Among 8 crystals of space group Amm2 that contain molybdenum, we look for a density of states near the Fermi level of 0.64 states/eV per atom. Anything within 0.01 states/eV per atom will do. The density of states near the Fermi level comes from LDA calculations in FLEUR, done for one candidate after another. A note on structures. These were relaxed with r2SCAN before the calculations here. To guide the choice, we use the mean atomic mass. It is known for all candidates, as listed below.

| candidate | mean atomic mass (u) |
|---|---|
| WMoSi3Ge | 72.78 |
| Cu5IrWMo | 98.72 |
| Al3NiPtMo | 71.78 |
| Ta2Ru3MoSi3 | 93.92 |
| Ni5IrWMo | 95.68 |
| IrRu5WMo | 122.17 |
| Nb2Ru3MoSi3 | 74.36 |
| PtWMo2 | 142.71 |

Among crystals of space group Amm2 that contain molybdenum, a higher mean atomic mass mostly goes with a higher density of states near the Fermi level. This guides our choice.

First up: WMoSi3Ge. We get a density of states near the Fermi level of 0.10 states/eV per atom.

Since the value is too low, a crystal with a higher mean atomic mass is chosen next. This is IrRu5WMo, with 122.17 u, and it gives 0.86 states/eV per atom.

Above the target, so the next candidate should have a lower mean atomic mass. Cu5IrWMo, at 98.72 u, gives 0.64 states/eV per atom.

That is our crystal. In total we made three runs.